I searched 9 crystals that contain cobalt for a transverse speed of sound of 2.235 km/s within 0.020 km/s. The transverse speed of sound of each candidate was computed individually with EAM in LAMMPS. The search draws on the known mean atomic mass of each candidate, given in this table.

| candidate | structure | mean atomic mass (u) |
|---|---|---|
| CoNi5Pt2 | Immm | 92.82 |
| CoNiCu | C2/m | 60.39 |
| Fe7CoNi5Pt | P4mm | 67.03 |
| Fe2Co3Ni3 | Pmc2_1 | 58.07 |
| FeCo2Ni4Cu | Pmm2 | 59.00 |
| TaCo6Mo | P4/mmm | 78.81 |
| Fe3Co3Ni3Pd2Pt | Pm | 77.36 |
| Fe2CoNi | P-6m2 | 57.33 |
| Fe2CoNi4Pd | Pmma | 63.98 |

In earlier results for crystals that contain cobalt, those with a higher mean atomic mass mostly had a lower transverse speed of sound. I relied on this when choosing the next candidate.

1. I began with Fe2CoNi4Pd, which gave 2.494 km/s.
2. With the result too high, a higher mean atomic mass was called for, and TaCo6Mo (78.81 u) came next, giving 2.269 km/s.
3. As the result was above the target, the next candidate needed a higher mean atomic mass. CoNi5Pt2, with 92.82 u, gave 2.247 km/s.

Its value matches the target of 2.235 km/s within the tolerance, so this is the crystal I was looking for.